### Tuning the volume per atom of P (Pa-3) through the pressure

The task is to find the pressure at which P (Pa-3) has a volume per atom of 13.83 Å³. A deviation of 0.06 Å³ is allowed. Each run uses r2SCAN+D3(BJ) in VASP 6.6.1. Only a fixed set of settings is available. These are 0, 1.5, 3, 4.5 and 6 GPa.

At 0 GPa, the first run gives 35.01 Å³.

So far the result is too high. Since pressure lowers the volume per atom, we move to 1.5 GPa. The result is 13.83 Å³.

The tolerance is met. The search took two runs in total.